A search over share of Te replaced by S for a chosen Young's modulus of MgTe (wurtzite)

Calculations with PET-OMAD-S in UPET 0.3.1 were used to determine at which share of Te replaced by S the Young's modulus of MgTe (wurtzite) came to 32.49 GPa, within 0.50 GPa. Runs were possible at 0, 25, 50, 75 and 100 % and at no intermediate or further settings.

The search began at 0 %, which gave 31.09 GPa. Since the first run was at the limit of the range and gave too low a value, every remaining candidate lay on one side of it. The following run used 50 % and returned 37.69 GPa. Because the target was enclosed by the results at 0 % and 50 %, the next run was made in between, at 25 %, giving 32.27 GPa. Since this fell within the tolerance, the search stopped after three runs. Interpolating between the runs, exactly 32.49 GPa would have been reached at about 26.0 %.